Search over biaxial strain in the (001) plane for a set density in Mg3Zn2O5 (C2/m)

The target is a density of 5.10 g/cm³ for Mg3Zn2O5 (C2/m), with a tolerance of 0.01 g/cm³. The setting varied is biaxial strain in the (001) plane. Each run is a rigid-ion Morse calculation in LAMMPS. The settings that can be computed are -1.6, -0.8, 0, +0.8 and +1.6 %.

Starting at 0 % gives a value of 5.05 g/cm³. The last result was too low. The choice of the next setting follows from the fact that stretching a crystal usually lowers its density. That setting is -1.6 %. It yields 5.15 g/cm³.

The next setting comes from a straight line through the last two runs, which gives about -0.80 %. The nearest available choice is -0.8 %. The run there gives 5.10 g/cm³. This is within the tolerance of the target. The search ends.